At which biaxial strain in the (001) plane does the density of FeNi (P4/mmm) reach 9.00 g/cm³, within 0.01 g/cm³? LDA calculations in Quantum ESPRESSO answer this. Only the settings -1, 0, +1 and +2 % can be computed.

A first calculation at 0 % returns 9.18 g/cm³.

It is known that stretching a crystal usually lowers its density. The value so far is too high, so the search continues with +1 %, which yields 9.09 g/cm³.

The linear estimate from the last two runs is about +2.0 %. The closest setting available is +2 %, which gives 9.00 g/cm³.

That result meets the target of 9.00 g/cm³ within the tolerance. The search stops after three runs.

The complete list of runs, in the sequence they were carried out, is given here.

<table>
<tr><th>strain (%)</th><th>density (g/cm³)</th></tr>
<tr><td>0</td><td>9.18</td></tr>
<tr><td>1</td><td>9.09</td></tr>
<tr><td>2</td><td>9.00</td></tr>
</table>